## Crystals that contain tin: search by formation energy

We search 9 crystals that contain tin for a formation energy of -0.45 eV/atom within 0.08 eV/atom, running PBEsol in Quantum ESPRESSO for one candidate after another. Known values of mean nearest-neighbour distance from earlier calculations are collected here for all candidates.

```
candidate,structure,mean nearest-neighbour distance (Å)
Ta3Sn,P6_3/mmc,2.841
HfSnO4,Pmmm,2.073
BaSn2PbO6,Pmm2,2.178
MnAg2Sn,Heusler,2.837
Sn4PbS5,I4/mmm,2.843
Au3Pd4Sn2,P-3m1,2.670
InSn,R-3m,3.289
Au2Sn,P6_3/mmc,2.825
MgSnP2,R3m,2.482
```

Previous results for crystals that contain tin show mean nearest-neighbour distance and formation energy rising together in most cases, with a larger mean nearest-neighbour distance usually paired with a higher formation energy. This guides the selection. First, InSn is calculated, giving a formation energy of -0.01 eV/atom. Above the target, so the search turns to a smaller mean nearest-neighbour distance. Sn4PbS5, at 2.843 Å, yields -0.48 eV/atom. After two runs, Sn4PbS5 reaches -0.48 eV/atom and so matches -0.45 eV/atom.